There are 9 crystals of space group P-42_1m to choose from. We want one whose minimum direct gap is 1.501 eV, to within 0.100 eV. The minimum direct gap is calculated for each candidate in turn, with GPAW at the r2SCAN level.

Known values of mean atomic mass for the candidates:

| candidate | mean atomic mass (u) |
|---|---|
| SnSiO4 | 35.13 |
| GeSnO4 | 42.56 |
| Sr2MgSn2O7 | 45.75 |
| WSe3 | 105.19 |
| WO3 | 57.96 |
| Sr2MgGe2O7 | 38.07 |
| BaTeS2 | 82.26 |
| SiGeO4 | 27.45 |
| TiGeO4 | 30.75 |

Earlier results for crystals of space group P-42_1m show a trend. Those with a higher mean atomic mass mostly have a smaller minimum direct gap. We use this to guide the choice. The first candidate is GeSnO4. Its minimum direct gap comes out as 1.750 eV. Too high. We move to a higher mean atomic mass and try Sr2MgSn2O7 (45.75 u). The result is 2.924 eV. The rule of thumb fails for Sr2MgSn2O7. Its result moved away from the target, so the mean atomic mass is not the whole story. Since the value is too high, we look for a higher mean atomic mass. WO3 has 57.96 u. It gives 1.545 eV. This crystal meets the target of 1.501 eV within the tolerance. We stop here, after three runs.